The task: find the biaxial strain in the (010) plane that gives ZrHfN2O (Cm) a minimum direct gap of 1.96 eV, within 0.01 eV. We calculate with PBEsol in VASP 6.6.1. We can run the calculation only at 0, +1.5, +3 and +4.5 %.

Run one uses +3 % and yields 1.91 eV. We fall short of the target. A second run at 0 % shows the direction. It gives 2.01 eV. A straight line through the last two runs reaches the target at about +1.5 %. The nearest available setting is +1.5 %. It gives 1.96 eV. This lies within the tolerance of the target, so the search ends.

Here are all the runs in order.

```
strain (%)	minimum direct gap (eV)
3	1.91
0	2.01
1.5	1.96
```